**Screening crystals that contain nitrogen for a given minimum direct gap**

This search runs through 12 crystals that contain nitrogen one at a time, calculating the minimum direct gap with MS2 in GPAW 26.7.0, until one gives 1.6 eV within 0.1 eV. The structures used here come from a prior relaxation with PBE.

Known beforehand for all candidates is the mean atomic mass, given here:

| candidate | mean atomic mass (u) |
|---|---|
| ScAlN2 (P4/mmm) | 25 |
| GaIn2BN4 (Pm) | 46 |
| GaN (zinc blende) | 42 |
| Sc2InN3 (P-3m1) | 41 |
| ScInN2 (P4/mmm) | 47 |
| Si3N4 (Fd-3m) | 20 |
| YAlGa2N4 (Cm) | 39 |
| AlN (zinc blende) | 20 |
| Al2GaBN4 (Pm) | 24 |
| InAlN2 (R3m) | 42 |
| Al4PN3 (Pm) | 23 |
| YSc2InN4 (Cmmm) | 44 |

Among crystals that contain nitrogen, a higher mean atomic mass has mostly gone with a smaller minimum direct gap in earlier results. The search uses this as a guide.

1. Run 1: GaIn2BN4, with a minimum direct gap of 0.5 eV.
2. Since the value is below the target, the search moves to a lower mean atomic mass. YAlGa2N4, at 39 u, yields 2.0 eV.
3. Fitting a straight line to the last two points places the target near a mean atomic mass of 41 u. Sc2InN3, with 41 u, is nearest among those left and yields 2.5 eV.
4. The result for Sc2InN3 moved away from the target, against the rule of thumb. The mean atomic mass alone does not decide the outcome. The search continues. Since the value is above the target, the search moves to a higher mean atomic mass. YSc2InN4, at 44 u, yields 1.1 eV.
5. The value is too low. The candidate GaN has a lower mean atomic mass, 42 u, and its result is 1.6 eV.

With this result inside the tolerance, the crystal is identified and the search is complete after five runs.